Which of 12 films with (010) faces has a minimum direct gap of 2.22 eV, within 0.09 eV? To find out, the minimum direct gap was calculated for one candidate after another with LDA in SIESTA 5.4.2.

Earlier calculations give the mean nearest-neighbour distance for every candidate, as shown in the following table.

```
candidate,crystal structure,film,mean nearest-neighbour distance (Å)
Zr2TiO6(010),–,"8 Å, Ti at the surface",1.943
Pb2TeS(010),–,"8 Å, S at the surface",2.947
ZrO2(010),–,"8 Å, Zr at the surface",2.009
Cd2SnO4(010),Pbam,10.0 Å,2.104
Zr3Si3N6Cl2F4(010),–,"7 Å, Cl at the surface",1.800
Zr2SnO6(010),–,"8 Å, Sn at the surface",2.019
GeSnO4(010),Cmmm,10.0 Å,1.935
Zr2HfO6(010),–,"8 Å, Hf at the surface",1.998
MgZnO2(010),Cm,6.5 Å,1.898
K2PdO2(010),Immm,7.9 Å,2.192
Zn2SeS(010),Pmc2_1,13.7 Å,2.336
LiGaO2(010),Pna2_1,9.6 Å,1.832
```

For films with (010) faces, earlier results suggest that a larger mean nearest-neighbour distance usually goes with a smaller minimum direct gap. This trend helped to decide which candidate to try next.

The first candidate is Cd2SnO4(010), and its minimum direct gap comes out as 0.74 eV. The result falls short of the target, so Zr3Si3N6Cl2F4(010) was chosen for its smaller mean nearest-neighbour distance (1.800 Å). It gives 2.78 eV. Based on a straight line through the last two results, the mean nearest-neighbour distance needed is about 1.883 Å. The closest remaining candidate is MgZnO2(010) (1.898 Å), giving 2.27 eV. This lies close enough to the target of 2.22 eV, so the search ended with this crystal after three runs.